Among 10 crystals of space group P4/mmm that contain platinum, which one reaches a degree of spin polarisation near the Fermi level of 65.16 %, within 1.00 %? Candidates are calculated one by one with rSCAN in VASP. The crystal structures had been relaxed with PBEsol before these calculations.

Already known for every crystal is the mean atomic mass, given in the table below.

```
candidate  mean atomic mass (u)
FeCoNiPt                  92.14
FeNiPdPt                 104.01
LiFePt2                  113.24
FeCuPt2                  127.39
Co5Ni2Pt3                 99.73
FeNiPt2                  126.17
Fe5Ni2Pt3                 98.19
FeNi6Pt                   75.39
GdPtSn2                  147.44
Fe3Pt                     90.65
```

Among crystals of space group P4/mmm that contain platinum, a higher mean atomic mass mostly goes with a lower degree of spin polarisation near the Fermi level, at least in earlier results. That is a useful guide here. The first candidate is GdPtSn2, and its degree of spin polarisation near the Fermi level comes out as 9.26 %. With the last result too low, Fe3Pt follows (mean atomic mass 90.65 u, which is lower), and it gives 65.04 %. With that, the search is over, since this crystal meets the target within tolerance.